For KLaZr2O6 (P4/mmm), we searched for the pressure at which the volume per atom equals 13.16 Å³ to within 0.04 Å³, using PBEsol as implemented in Quantum ESPRESSO 7.5. The setting can take only the values 0, 2.5, 5 and 10 GPa, and no other values were available for the calculations.

The first run, at 0 GPa, gives 13.90 Å³. At this point the value is too high. It is known that pressure lowers the volume per atom. Following this, we chose 2.5 GPa, which gives 13.69 Å³.

The linear estimate based on the last two runs is about 8.8 GPa. At 10 GPa, the nearest setting available, the result is 13.17 Å³. This is within the tolerance of the target, and the search ends here.